Finding the biaxial strain in the (100) plane that gave NiCu3Ag2Sn2 (Pm) a set volume per atom

Task: find the biaxial strain in the (100) plane at which the volume per atom of NiCu3Ag2Sn2 (Pm) reached 15.80 Å³, within 0.02 Å³. Calculations were run with PBE in VASP. The runs were limited to -3, -1.5, 0, +1.5 and +3 %. No other settings were possible.

The first run, at 0 %, gave 15.95 Å³.

So far the result was too high. It is known that stretching a crystal usually gives it more volume. On that basis -1.5 % was chosen next. It gave 15.83 Å³.

Right direction, too short a step. Continued to -3 %: 15.79 Å³.

The result lay within the tolerance, so the search stopped there.

By interpolation between the runs, the setting for exactly 15.80 Å³ was about -2.62 %.